Searching films that contain lithium for a given work function

The aim is to find, among 10 films that contain lithium, a crystal whose work function is 4.16 eV to within 0.08 eV. Candidates were calculated one after another using LDA in VASP.

Earlier calculations provide the mean nearest-neighbour distance for every candidate, as given in the following table.

```
candidate,crystal structure,film,mean nearest-neighbour distance (Å)
Li3Zn5Cd2(001),–,"7 Å, Cd at the surface",2.5933
Li3Y2(11-20),–,"8 Å, Y at the surface",3.0144
Li2TaNbN4(010),C2/m,4.6 Å,2.0115
Li2TaSbN4(010),C2/m,7.7 Å,2.0301
Li3Zn5Ag2(001),–,"7 Å, Ag at the surface",2.5664
Li3AlCoNiO6(010),–,"8 Å, Ni at the surface",1.8841
LiAgPd(001),–,"9 Å, Li at the surface",2.5665
LiLuMg6(111),–,"10 Å, Li at the surface",3.0531
Li3Ag2(11-20),–,"8 Å, Ag at the surface",2.5456
LiInO(110),P4/mmm,6.2 Å,2.0768
```

Among films that contain lithium, a larger mean nearest-neighbour distance has in earlier results mostly gone together with a smaller work function, and the search makes use of this.

The first candidate is Li2TaNbN4(010), whose work function comes out as 4.50 eV. The next candidate is LiInO(110), selected for its larger mean nearest-neighbour distance of 2.0768 Å, since the previous value was too high. Its result is 4.12 eV. The result for LiInO(110), 4.12 eV, lies within the tolerance, which ends the search after two runs.